## Adjusting the strain along [1-100] under uniaxial stress to reach a required density of TaPt2MoSe8 (P-6m2)

The aim is to find the strain along [1-100] under uniaxial stress that brings the density of TaPt2MoSe8 (P-6m2) to 8.391 g/cm³, with a tolerance of 0.007 g/cm³. Runs were done with rev-vdW-DF2 in VASP 6.6.1. Apart from -1.6, -0.8, 0, +0.8 and +1.6 %, no settings are accessible to the runs.

Starting at 0 %, the result is 8.462 g/cm³.

The value so far is too high. Since stretching a crystal usually lowers its density, the next run uses +0.8 %, which gives 8.426 g/cm³.

The linear estimate based on the last two points is about +1.58 %. Since +1.6 % is the nearest setting that can be used, it was run next and yields 8.390 g/cm³.

This falls within the tolerance, so the search is complete after three runs.